Which of 9 crystals that contain tantalum has a Young's modulus of 415.6 GPa, within 9.0 GPa? We calculate the Young's modulus with PET-MAD-S 1.6 in UPET, one candidate at a time. The following table collects the formation energy of the candidates, as earlier calculations give it.

| candidate | structure | formation energy (eV/atom) |
|---|---|---|
| Ta2W3MoN6 | Amm2 | -0.58 |
| TaMo2N3 | P-3m1 | -0.71 |
| ZrTaV4 | Pmma | -0.02 |
| HfTa2Nb4N7 | Cm | -1.28 |
| Ta3NbC2 | C2/m | -0.70 |
| TaNbW2 | C2/m | -0.05 |
| TiTaAl3Ag | Amm2 | -0.23 |
| TaAl3 | I4/mmm | -0.38 |
| TiTaNbC3 | I4mm | -0.86 |

Earlier results for crystals that contain tantalum show that those with a higher formation energy mostly have a lower Young's modulus, and this guides the choice of the next candidate. The search starts with TaAl3, whose Young's modulus comes out as 245.9 GPa. The value falls short, so the search moves to a lower formation energy. TiTaNbC3, at -0.86 eV/atom, returns 418.1 GPa. This value meets the target of 415.6 GPa, so the search has found its crystal.